Candidate selection for a required bulk modulus among crystals that contain aluminium

Which of 10 crystals that contain aluminium has a bulk modulus of 168.13 GPa, within 5.00 GPa? Candidates are calculated one by one, using PET-OMAD-S in UPET. For each candidate, the formation energy from previous calculations is tabulated below.

```
candidate              formation energy (eV/atom)
AlIn3Sb3N (Pmm2)                             0.12
Ti2Al5Mo (P4/mmm)                           -0.31
ScAl6GaN8 (P1)                              -1.38
AlIn3As4 (P-43m)                            -0.25
Al4Sb2AsP (Cm)                              -0.28
AlGa2Sb2As (P3m1)                           -0.18
AlGa2As3 (P3m1)                             -0.35
MgZrAl4N6 (Cm)                              -1.41
AlGaS3 (R3c)                                -0.83
Ti6Ta5NbAl12 (I4/mmm)                       -0.32
```

Past results for crystals that contain aluminium suggest that a higher formation energy mostly means a lower bulk modulus, and this is used to guide the search.

The first calculation, for AlGa2As3, yields 64.88 GPa.

The value falls short of the target. We therefore moved to MgZrAl4N6, whose formation energy is lower at -1.41 eV/atom, and obtained 170.14 GPa.

MgZrAl4N6 gives 170.14 GPa, which satisfies the target. In total, two runs were needed.